## Screening crystals that contain lead for a chosen volume per atom

Which of 15 crystals that contain lead has a volume per atom of 14.365 Å³, within 0.900 Å³? We answer this one candidate at a time. Each calculation uses SCAN in VASP 6.6.1. We already know the mean atomic mass of every candidate. The table lists these values.

```
candidate,structure,mean atomic mass (u)
Si3Pb,R3m,72.9
Zn2PbAsP,P4mm,88.8
Ag2PbPBr,Cmmm,106.8
Au2Pb,cubic Laves,200.4
Pb3Te2Se,C2/m,159.3
Si2Ge3SnPbC,Pm,76.5
SrSi2Pb2,P-3m1,111.6
PbC3,P-4m2,60.8
MgPb3Se4,Pm-3m,120.2
SrHf2PbO6,P4/mmm,74.8
BaZr2PbO6,Amm2,62.3
YPb3,Cu3Au type,177.6
ZnPbTe2,P-4m2,131.9
CsPbBr3,Pnma,116.0
Ge5Sn2Pb3,I-4m2,122.2
```

We limit the rule to crystals that contain lead. For these, earlier results show that a higher mean atomic mass mostly means a larger volume per atom. The next candidate is chosen accordingly.

1. The search begins with YPb3. It gives 28.337 Å³.
2. The value is too high. We choose Ag2PbPBr, whose mean atomic mass is lower, at 106.8 u. It returns 24.940 Å³.
3. Too high. The next candidate needs a lower mean atomic mass. We take PbC3, at 60.8 u. The result is 12.047 Å³.
4. A linear estimate asks for a mean atomic mass of about 69.1 u. Of the remaining crystals, Si3Pb is nearest, with 72.9 u. This gives 24.094 Å³.
5. The last two results define a straight line. It reaches the target at a mean atomic mass of roughly 63.1 u. The nearest candidate left is BaZr2PbO6, at 62.3 u, which gives 14.727 Å³.

The result meets 14.365 Å³. So this crystal is the answer.